Exercise: at which thickness of a film with (110) faces does the mean nearest-neighbour distance of BN (zinc blende) reach 1.5399 Å, within 0.0030 Å? We answer this with PBEsol calculations in Quantum ESPRESSO. Consider only 3.8, 8.9, 14 and 19.1 Å, since runs at any other setting are not possible here.

The run at 8.9 Å returns 1.5198 Å. Since the value is too low and one run does not fix the direction, a second point is taken at 3.8 Å. It gives 1.4825 Å. The last step went the wrong way. The next run is therefore at 14 Å, on the other side, and gives 1.5337 Å. Right direction, too small a step. At 19.1 Å the calculation gives 1.5412 Å. This meets the target of 1.5399 Å within the tolerance. The search ends after four runs.